### Finding the biaxial strain in the (001) plane at which Fe2As (P4/nmm) reaches a target maximum atomic spin moment

At what biaxial strain in the (001) plane does Fe2As (P4/nmm) reach a maximum atomic spin moment of 2.42 μB, within 0.01 μB? Calculations with PBE in GPAW 26.7.0 can answer that, as follows. Of all the settings one might want, only -0.75, 0, +0.75 and +1.5 % can actually be computed.

The first run, at 0 %, gives 2.46 μB. Since the result is too high and a single run cannot tell the direction, I checked +1.5 % as well. The result there is 2.55 μB.

A straight line through the last two runs reaches the target at about −0.67 %. The nearest available setting is −0.75 %, which gives 2.40 μB. Between the neighbouring settings −0.75 % and 0 % the result passes through 2.42 μB, but neither run lands within tolerance, so no setting qualifies. The nearest is −0.75 %, giving 2.40 μB. A linear estimate between the two places the target near −0.50 %.